Solving for biaxial strain in the (0001) plane: the volume per atom of NiSe2 (CdI2 type)

For NiSe2 (CdI2 type), we search for the biaxial strain in the (0001) plane at which the volume per atom equals 17.84 Å³ within 0.04 Å³. All runs use vdW-DF-cx in SIESTA. Runs are possible at -2.4, -1.2, 0, +1.2 and +2.4 %, and at no other setting.

The search begins at +2.4 %, which gives 18.62 Å³. We know that stretching a crystal usually gives it more volume. With the current value too high, this points to +1.2 %, which yields 18.42 Å³. Through the last two results, a straight line hits the target near −2.3 %. At −2.4 %, the nearest setting we can use, we get 17.85 Å³. That is close enough to the target 17.84 Å³, and the search ends. It takes three runs in total.